At which biaxial strain in the (010) plane does the volume per atom of AgHgAsS3 (Cc) come to 23.409 Å³, give or take 0.050 Å³? We answer this with PBE runs in VASP. The available settings are limited to -1.6, -0.8, 0, +0.8 and +1.6 %, and the answer must be sought among these.

First run at 0 %: 23.642 Å³. -1.6 % is the next setting to try, since the current value is too high and stretching a crystal usually gives it more volume. It comes out at 23.145 Å³.

The linear estimate says about -0.75 %. We ran the nearest available setting, -0.8 %, and got 23.393 Å³. That is within the tolerance, so the search stops here after three runs.